## Picking from crystals of space group P4/mmm by effective hole mass

Candidates are 9 crystals of space group P4/mmm. Want effective hole mass at 0.16 mₑ, within 0.02 mₑ. r2SCAN in VASP 6.6.1, one at a time. Below is the band gap for every candidate, taken from earlier calculations.

| candidate | band gap (eV) |
|---|---|
| Rb2LuTlCl6 | 0.731 |
| Ti3SnPb2O9 | 1.595 |
| Cs2YAgI6 | 0.441 |
| CsPbI2Br | 1.745 |
| TiPbSO2 | 0.350 |
| RbMg4As2P | 1.641 |
| Sr2SiGeO6 | 1.877 |
| Zr3SnPb2O9 | 2.542 |
| Hf3SnPb2O9 | 2.577 |

We pick using a trend seen before in crystals of space group P4/mmm. Those with a larger band gap mostly have a larger effective hole mass. The trend is not assumed beyond crystals of space group P4/mmm.

Ti3SnPb2O9 first. Result: 0.47 mₑ. The value is too high. With a smaller band gap of 0.731 eV, Rb2LuTlCl6 is next and gives 0.26 mₑ. Over target, so smaller band gap next. Candidate Cs2YAgI6, band gap 0.441 eV. Result: 0.43 mₑ. Cs2YAgI6 moved away from the target, against the rule of thumb. So band gap is not all that counts. Search continues. Over target, so smaller band gap next. Candidate TiPbSO2, band gap 0.350 eV. Result: 0.15 mₑ. The crystal we looked for is found. The search ends.